At which pressure does the lattice parameter a of AlBAsN (P-6m2) come to 3.246 Å, within 0.001 Å? Calculations with PBE+D3 in CP2K answer this. The accessible settings are limited to 0, 1.5, 3 and 4.5 GPa.

Starting at 4.5 GPa, the calculation gives 3.232 Å.
Status: too low. Because pressure usually shortens the lattice parameters, the search moves to 1.5 GPa, which yields 3.246 Å.
The target of 3.246 Å is met within tolerance, and the search stops here.